**A target density of states near the Fermi level among crystals that contain cobalt**

This search looks for a density of states near the Fermi level of 0.883 states/eV per atom, within 0.030 states/eV per atom, among 13 crystals that contain cobalt. Each candidate is calculated in turn with PBE in SIESTA. The following table gives the known mean atomic mass for all candidates.

| candidate | structure | mean atomic mass (u) |
|---|---|---|
| CoPdRuSi6 | I4mm | 48 |
| Co2PtSi6 | I4/mmm | 53 |
| AlCoNiIr | F-43m | 84 |
| CoIrMo6 | Pm-3 | 103 |
| CoNiSi4 | P4/mmm | 38 |
| CoNi3Si4 | R3 | 43 |
| TiAl2CoPt2 | Amm2 | 92 |
| Al4CoRh | R-3m | 45 |
| CoCuGe2 | Pnnm | 67 |
| CoPdSi2 | P2_1 | 55 |
| CoPd3Ge2 | Amm2 | 87 |
| FeCoNiPt | Pmmm | 92 |
| YHfFe2Co2 | Imm2 | 83 |

Previous results on crystals that contain cobalt indicate that the density of states near the Fermi level is mostly higher where the mean atomic mass is higher. The search relies on this trend.

The search begins with Al4CoRh. Its density of states near the Fermi level is 0.494 states/eV per atom. The result undershoots. A higher mean atomic mass should help, so we take CoCuGe2 (67 u). It returns 0.595 states/eV per atom. The value lies below the target, so we move to a higher mean atomic mass. CoPd3Ge2 has 87 u and gives 0.966 states/eV per atom. A linear estimate from the last two results suggests a mean atomic mass near 83 u. The closest remaining candidate is YHfFe2Co2, with 83 u. Its result is 0.888 states/eV per atom. With this result inside the tolerance, the search identifies this crystal and stops.